This section seeks the pressure for which RuSi (P2_13) attains a maximum zone-centre phonon frequency without LO shift of 454.1 cm⁻¹, allowing a deviation of 0.7 cm⁻¹. The maximum zone-centre phonon frequency without LO shift is calculated with PBEsol using VASP 6.6.1. Runs were possible at 0, 1.5, 3, 4.5 and 6 GPa only, and the discussion below is confined to these settings.

The first calculation, at 0 GPa, gives 448.8 cm⁻¹. An extreme setting was chosen for the first run, and the result falls short of the target. Consequently the search is confined to one side of the range. The next run, at 3 GPa, returns 455.7 cm⁻¹.

The target falls between the values obtained at 0 GPa and at 3 GPa. A run at 1.5 GPa, lying between them, yields 452.2 cm⁻¹. No available setting reproduces the target of 454.1 cm⁻¹ within the tolerance. The target lies between the results for the neighbouring settings 1.5 GPa and 3 GPa, yet neither is sufficiently close. The nearer of the two is 3 GPa, with 455.7 cm⁻¹, and a linear interpolation between the two results reaches the target at approximately 2.3 GPa.